For SiO2 (I-42d), which biaxial strain in the (001) plane gives a density of 2.183 g/cm³, within 0.010 g/cm³? I find out by running r2SCAN calculations in GPAW. You can choose among -3, -1.5, 0, +1.5 and +3 %, since these are the settings at which runs can be done.

I start at 0 % and get 2.235 g/cm³.
With the value too high, I look at what we know: stretching a crystal usually lowers its density. This points me to +1.5 %, and that run gives 2.182 g/cm³.
The result lies within the tolerance, so I am done after two runs.